Share of S replaced by N as a control on the bulk modulus of ScS (rock salt)

Our target is a bulk modulus of 166.4 GPa for ScS (rock salt), within 4.0 GPa. We vary the share of S replaced by N and calculate each setting with PET-OMAD-S in UPET. The answer has to come from a fixed set of settings, because runs are possible only at 0, 25, 75 and 100 %.

We start with 25 % and obtain 116.2 GPa. The result is below the target. To find the direction, we run at 100 % as well, and obtain 191.7 GPa. A straight line through the last two runs reaches the target at about 75 %. The nearest available setting is 75 %, which gives 165.3 GPa. We stop here: 75 % gives 165.3 GPa, close enough to 166.4 GPa, and the search takes three runs.